### Finding a target elastic constant C11 among crystals of space group R3m that contain nitrogen

The task is to find, among 12 crystals of space group R3m that contain nitrogen, a crystal with an elastic constant C11 of 327.9 GPa, give or take 10.0 GPa. Calculations with PET-OMAD-S+D3(BJ), carried out in UPET 0.3.1, are made for one candidate after another.

The formation energy of every candidate is already known from earlier calculations, as the following table shows.

\begin{tabular}{lr}
\hline
candidate & formation energy (eV/atom) \\
\hline
ScAl2GaN4 & -1.331 \\
Al4B3As6N & -0.094 \\
MgSnN2 & -0.428 \\
ZnSiN2 & -0.694 \\
Zn2NCl & -0.343 \\
Al2GaIn2N5 & -0.685 \\
Y2Al2Ga3N7 & -0.971 \\
YInB2N4 & 0.158 \\
Ga6InN7 & -0.555 \\
Y2Al2In3N7 & -0.833 \\
Y2Sc2AlN5 & -1.877 \\
Y2ScGaN4 & -1.561 \\
\hline
\end{tabular}

The choice of candidates is guided by what earlier results show for crystals of space group R3m that contain nitrogen, namely that those with a higher formation energy mostly have a lower elastic constant C11. Our first calculation is for Y2Al2Ga3N7, and it returns an elastic constant C11 of 404.8 GPa. Because the last value is too high, the next candidate should have a higher formation energy. Ga6InN7, at -0.555 eV/atom, is chosen and yields 316.4 GPa. The linear estimate based on the two most recent results is a formation energy of about -0.609 eV/atom. Al2GaIn2N5 comes closest among the remaining crystals, at -0.685 eV/atom, and gives 284.3 GPa. With Al2GaIn2N5, the value moved away from the target rather than toward it. This shows that the formation energy is not the only factor, and the search goes on. Because the last value is too low, the next candidate should have a lower formation energy. Y2Al2In3N7, at -0.833 eV/atom, is chosen and yields 333.6 GPa. This is within the tolerance around the target of 327.9 GPa, so the crystal sought has been found.